## Share of Sb replaced by As as a means of setting the lattice parameter c of Ga2SbP (P-4m2)

We seek the share of Sb replaced by As at which the lattice parameter c of Ga2SbP (P-4m2) equals 5.6293 Å to within 0.0100 Å. The calculations use PET-OMAD-S as implemented in UPET. Runs are limited to 0, 33.3, 66.7 and 100 %, and no intermediate settings are available.

The initial calculation at 33.3 % yields 5.7108 Å. The value exceeds the target. Since one run alone does not indicate the direction, we try 0 % next and obtain 5.8027 Å. A straight line through the last two runs reaches the target at about 63 %. The nearest available setting is 66.7 %, which gives 5.6288 Å. With this, the target of 5.6293 Å is met within the tolerance, and the search stops here.